Identifying a crystal among films with (100) faces with a required net spin moment per atom

Which of 12 films with (100) faces has a net spin moment per atom of 1.288 μB, within 0.060 μB? The net spin moment per atom is calculated for one candidate at a time with r2SCAN in VASP. The structures used here are those obtained from an earlier relaxation with PBEsol.

The table below lists the density of states near the Fermi level of each candidate, taken from previous calculations.

```
candidate        crystal structure                     film  DOS within 0.2 eV of the Fermi level (states/eV per atom)
Fe2Ni5(100)                   C2/m                    5.0 Å                                                      1.015
FeCoPt(100)                   Imm2                    3.9 Å                                                      0.960
CoNi2Cu2Ru(100)                  –  12 Å, Ru at the surface                                                      0.737
Co3Pd2Ir(100)                    –   8 Å, Ir at the surface                                                      0.830
VRh2Sn(100)                 I4/mmm                    8.0 Å                                                      0.651
LiMnAs(100)                 P4/nmm                    5.7 Å                                                      0.528
FeNi3(100)                    Pmmn                    8.0 Å                                                      0.794
Cr3SbP2(100)                     –   8 Å, Sb at the surface                                                      0.704
MgMnGe(100)                 P4/nmm                    5.7 Å                                                      0.537
VO2(100)                  P4_2/mnm                    9.1 Å                                                      0.323
MnFeCo(100)                   I4mm                    4.2 Å                                                      0.827
Co2C(100)                     Pnnm                    4.3 Å                                                      0.435
```

Among films with (100) faces, a higher density of states near the Fermi level has in earlier results mostly gone together with a larger net spin moment per atom. The search makes use of this tendency.

The first candidate is MgMnGe(100), with a net spin moment per atom of 1.087 μB. The result is too low, so a crystal with a higher density of states near the Fermi level is taken next: Cr3SbP2(100), with a density of states near the Fermi level of 0.704 states/eV per atom. It gives 0.774 μB. The result for Cr3SbP2(100) moved away from the target, contrary to the rule of thumb, so density of states near the Fermi level is not all that matters. The search continues. Since the value falls short of the target, the next candidate has a higher density of states near the Fermi level. This is Co3Pd2Ir(100) (0.830 states/eV per atom), which yields 1.385 μB. The straight line through the two most recent results reaches the target near a density of states near the Fermi level of 0.810 states/eV per atom. FeNi3(100), with 0.794 states/eV per atom, is the closest candidate left. Its result is 1.272 μB. Since the value is sufficiently close to the target of 1.288 μB, this is the crystal that was being looked for. The search required four runs.